One at a time, candidates from 15 crystals that contain sulfur are calculated with HSE06@PBE in GPAW 26.7.0 until one shows a band gap of 1.03 eV, within 0.10 eV. The structures entering these calculations are those obtained earlier by relaxation with PBEsol. The mean atomic mass of each candidate is already known and is listed below.

```
candidate	mean atomic mass (u)
MgSO4 (I-4)	20.1
Na3AgS2 (Ibam)	40.2
CdS (NiAs type)	72.2
Nb2ZnCdS7 (C2)	53.5
ZnCd2Te2S (P3m1)	96.2
ZnSiCS (R3m)	34.4
LaSF (P4/nmm)	63.3
MgZn2S3 (Pmn2_1)	41.9
SrLi2SnS4 (I-42m)	43.6
Pb2SeS (Pmmn)	131.4
KS (P-62m)	35.6
Cd2SeS (P-4m2)	84.0
Zn8Te4Se3S (I-4m2)	81.4
OsSnS (Pmn2_1)	113.7
Cd3TeSeS (Cm)	96.0
```

For crystals that contain sulfur, previous results indicate that the band gap is mostly smaller where the mean atomic mass is higher. The search uses this to select candidates.

1. The calculation for the first candidate, ZnSiCS, yields 1.88 eV.
2. To bring the value down, a crystal with a higher mean atomic mass is needed. Nb2ZnCdS7, with 53.5 u, gives 1.64 eV.
3. A linear estimate from the last two results places the target near a mean atomic mass of 102.0 u. The closest remaining candidate is ZnCd2Te2S, at 96.2 u, which yields 1.02 eV.

This crystal is therefore the one sought, and the search ends.